The task is to find the biaxial strain in the (0001) plane that brings the volume per atom of SiC (P6_3mc) to 10.30 Å³. A deviation of up to 0.02 Å³ is accepted. We use PET-OMat-S in UPET. The available settings are -1, -0.5, 0, +0.5 and +1 %. No others can be used.

The search begins at 0 %, with a result of 10.49 Å³.

The value so far is too high. It is known that stretching a crystal usually gives it more volume. The next run therefore used -1 % and gave 10.30 Å³.

This matches the target within the tolerance, so the search ends after two runs.